# A target effective electron mass among crystals that contain tantalum

The task: find one of 15 crystals that contain tantalum whose effective electron mass is 0.81 mₑ, within 0.04 mₑ. We calculate candidates one by one with PBE in CP2K. LDA provides the relaxed structures. The calculations here start from them. The table below shows the band gap for each candidate, taken from earlier calculations.

```
candidate	structure	band gap (eV)
TaNbCu2O6	R32	0.52
LuY2ScTa4O16	C2	3.90
Li2TaNbO6	P4/mmm	1.63
Na3Ta2SbO9	P-3m1	3.32
Sc2TaNbO8	P2	3.93
K2TaNbO6	R3m	1.97
Cs2RbTaO8	I-42m	3.63
Na2TaNbO6	R3	2.83
TaSn2BiO6	I4/m	1.06
TaNbO5	Pmc2_1	2.71
NaLiTa2O6	Cmmm	2.44
ScTaGe2O6	Fm-3m	1.76
TaAlGe2O8	I-4m2	3.97
Ba2TaBiO6	I4/m	2.64
TaAlSiGeO8	I-4m2	3.93
```

We draw on earlier results for crystals that contain tantalum. In these, a larger band gap mostly means a larger effective electron mass. That steers the choice. We start with TaSn2BiO6. The result is 0.35 mₑ. This is too low. So we pick a crystal with a larger band gap: K2TaNbO6, with 1.97 eV. It gives 0.42 mₑ. Too low. Na2TaNbO6 has a larger band gap, 2.83 eV. Its result is 0.65 mₑ. The linear estimate gives a band gap of about 3.43 eV. Of the crystals left, Na3Ta2SbO9 lies nearest, at 3.32 eV. We get 0.82 mₑ. That matches the target of 0.81 mₑ, and we stop here after four runs.